**Locating a chosen mean nearest-neighbour distance within crystals that contain zinc**

Which of 12 crystals that contain zinc has a mean nearest-neighbour distance of 2.663 Å, within 0.030 Å? To answer this, I calculated the mean nearest-neighbour distance of one candidate after another with r2SCAN in VASP.

The following table lists the mean atomic mass of each candidate, which was known before the search.

\begin{tabular}{lrr}
\hline
candidate & structure & mean atomic mass (u) \\
\hline
MgZn2Te3 & Cm & 90 \\
LiZnSb & P6\_3mc & 65 \\
MgZnGa2In2O8 & Pm & 42 \\
HfZn3SnO7 & I4mm & 50 \\
Zn4Hg2SeS5 & P3m1 & 75 \\
ZnGeO2 & R-3m & 43 \\
Ca2ZnAs2 & I4/mmm & 59 \\
ZrZnSi & P-62m & 62 \\
ZnCd2HgSe4 & P3m1 & 101 \\
ZnCuAgSnTe4 & I-4 & 108 \\
Zn3Cd3SeS5 & P3m1 & 64 \\
ZnPb2Te3 & P-3m1 & 144 \\
\hline
\end{tabular}

For crystals that contain zinc, earlier calculations show that the mean nearest-neighbour distance mostly rises with the mean atomic mass: a higher mean atomic mass usually comes with a larger mean nearest-neighbour distance. This guided my choice. The first candidate is ZnCd2HgSe4, whose mean nearest-neighbour distance comes out as 2.586 Å. To raise the result, I turned to ZnCuAgSnTe4, which has a higher mean atomic mass of 108 u. Its result is 2.635 Å. That is within the tolerance of the target, and I stopped the search at this crystal.